Among 8 crystals of space group Cmmm, we seek one whose maximum atomic spin moment is 0.680 μB, to within 0.040 μB. Each candidate is calculated in turn with BLYP, using SIESTA. The structures on which these results rest had been relaxed with PBE beforehand. The density of states near the Fermi level of each candidate is known from earlier calculations and is listed in the following table.

| candidate | DOS within 0.2 eV of the Fermi level (states/eV per atom) |
|---|---|
| Ni5Pt | 1.61 |
| NbRuO4 | 0.60 |
| TiVO4 | 0.50 |
| HfVO4 | 0.47 |
| TaVO4 | 0.50 |
| VWO4 | 0.44 |
| CrCuF4 | 0.32 |
| Ni3Cu | 1.28 |

Among crystals of space group Cmmm, a higher density of states near the Fermi level has mostly gone together with a smaller maximum atomic spin moment in earlier results. We use this tendency to choose among the candidates.

The first calculation, for Ni3Cu, yields a maximum atomic spin moment of 0.585 μB.

This is too low, so a crystal with a lower density of states near the Fermi level is taken next: NbRuO4, with a density of states near the Fermi level of 0.60 states/eV per atom. It gives 0.700 μB.

This crystal is therefore the one sought, and the search ends here.